### Determination of the shear strain between [010] and [001] at which W5MoN6 (Pmm2) attains a specified mean nearest-neighbour distance

For W5MoN6 (Pmm2), the shear strain between [010] and [001] is to be found at which the mean nearest-neighbour distance equals 2.1656 Å within 0.0006 Å. Runs are made with PET-OMAD-S in UPET. The available settings are restricted to 0, +0.75, +1.5 and +2.25 %.

At 0 %, a value of 2.1683 Å is obtained. The first run was made at an extreme of the available settings, and the value obtained was too high. Only the settings on one side therefore remain, and +0.75 % is taken next. It gives 2.1656 Å. The target of 2.1656 Å is thus reached within the tolerance, and the search ends here.